We are looking for a crystal with a maximum gap near the Fermi level of 0.24 eV, within 0.06 eV, among 14 phosphorus-doped crystals. The maximum gap near the Fermi level of each candidate is calculated with PBE in the unnamed code, one by one.

From previous calculations, the candidates have these values of change in volume per atom:

| candidate | crystal structure | defect | change in volume (%) |
|---|---|---|---|
| ZnS | wurtzite | P-doped, cell of 36 atoms | 0.112 |
| Lu2TaNbO8 | P2 | P-doped, cell of 24 atoms | 13.615 |
| RbCa2AsSe | I-4m2 | P-doped, cell of 25 atoms | 0.017 |
| Zn4Cd2Te3S3 | Cm | P-doped, cell of 36 atoms | -2.255 |
| ZnCd3SeS3 | Pmm2 | P-doped, cell of 32 atoms | 0.035 |
| HfSn3S8 | R-3m | P-doped, cell of 48 atoms | 0.579 |
| Cd6Te2SeS3 | P31m | P-doped, cell of 36 atoms | -0.211 |
| TaNbO5 | P2_1/m | P-doped, cell of 28 atoms | 3.797 |
| ZrHf3O8 | P1 | P-doped, cell of 24 atoms | 4.064 |
| Rb2NiTe2 | Immm | P-doped, cell of 35 atoms | -1.037 |
| ScAlGa4N6 | Cm | P-doped, cell of 36 atoms | 3.536 |
| ZrHfSi2O8 | I-4 | P-doped, cell of 24 atoms | 6.109 |
| Al2CS | R3m | P-doped, −3.6% biaxial strain in the (0001) plane, cell of 28 atoms | 0.876 |
| Ga2O3 | C2/m | P-doped, cell of 30 atoms | 6.981 |

Earlier results for phosphorus-doped crystals offer a useful guide: those with a larger change in volume per atom mostly have a larger maximum gap near the Fermi level as well.

Our first calculation, for P-doped Ga2O3, gives 1.32 eV. The result is above the target, so we turn to a crystal with a smaller change in volume per atom, namely P-doped Rb2NiTe2 (-1.037 %), which gives 0.27 eV. That settles it: this crystal is the one we were after.